This section determines, by PBE calculations in GPAW, the biaxial strain in the (0001) plane that brings the mean nearest-neighbour distance of Li2TaNbS6 (R3) to 2.369 Å with a tolerance of 0.001 Å. The available runs are restricted to -2, -1, 0, +1 and +2 %.

At 0 %, the starting point, the result is 2.375 Å. The value so far is too high. Since stretching a crystal usually moves its atoms apart, the next setting lies on the side this indicates, and −2 % gives 2.362 Å. A straight line through the last two runs reaches the target at about −0.9 %. The nearest available setting is −1 %, which gives 2.369 Å. This is within tolerance of the target, so the search ends here.